A prescribed density for ZrNb2O6 (Immm) and the biaxial strain in the (001) plane required to reach it

The biaxial strain in the (001) plane at which the density of ZrNb2O6 (Immm) attains 6.66 g/cm³, to within 0.01 g/cm³, is to be determined. For this purpose, calculations are carried out with PBE using GPAW. The settings open to calculation are restricted to -2.25, -1.5, -0.75 and 0 %.

A first calculation is made at 0 %, giving 6.50 g/cm³. Because the current result is too low and stretching a crystal usually lowers its density, the search proceeds to -0.75 %. The value found there is 6.55 g/cm³. A straight line through the last two runs reaches the target at about -2.40 %. The nearest available setting is -2.25 %, which gives 6.65 g/cm³. Since this falls within the tolerance, the search is complete, three runs having been made.